Among 11 crystals of space group P-62m, the search looks for a formation energy of -0.605 eV/atom, within 0.100 eV/atom. Each candidate receives its own calculation with PBE+U in VASP 6.6.1. For every candidate, the mean atomic mass is already known and appears in the table.

\begin{tabular}{lr}
\hline
candidate & mean atomic mass (u) \\
\hline
Sr4Fe3F14 & 37.3 \\
Ba4Co3F14 & 47.2 \\
Gd2Zn3Be3Sb3 & 82.1 \\
Ba3Mn3B2O12 & 39.5 \\
CsCrF4 & 43.5 \\
Ba2Eu3Si7 & 77.3 \\
Gd5CuBi3 & 164.1 \\
SrEuP2 & 75.4 \\
Ca4Co3F14 & 28.7 \\
Sr3Mn3B2O12 & 32.1 \\
Sr4Co3F14 & 37.8 \\
\hline
\end{tabular}

Earlier results for crystals of space group P-62m show that those with a higher mean atomic mass mostly have a higher formation energy. This guides the choice of candidates. The search starts with Sr4Fe3F14, whose formation energy comes out at -3.501 eV/atom. The value is too low, so Gd5CuBi3, with a higher mean atomic mass of 164.1 u, comes next and gives -0.668 eV/atom. This matches the target of -0.605 eV/atom, and the search ends after two runs.